The aim is to find the strain along [0001] under uniaxial stress at which W3MoS8 (P-6m2) has a volume per atom of 16.62 Å³, within 0.03 Å³. The volume per atom is calculated with PET-OMAD-S+D3(BJ) in UPET 0.3.1. Calculations are available only at -1.2, 0, +1.2 and +2.4 %.

The search begins at 0 %, with a result of 16.46 Å³. It is known that stretching a crystal usually gives it more volume. With the value so far too low, the search moves to +2.4 %, which yields 16.81 Å³. The last two runs, joined by a straight line, point to about +1.1 %. At +1.2 %, the nearest available setting, the result is 16.63 Å³. This meets the target of 16.62 Å³ within the tolerance, and no further runs are needed.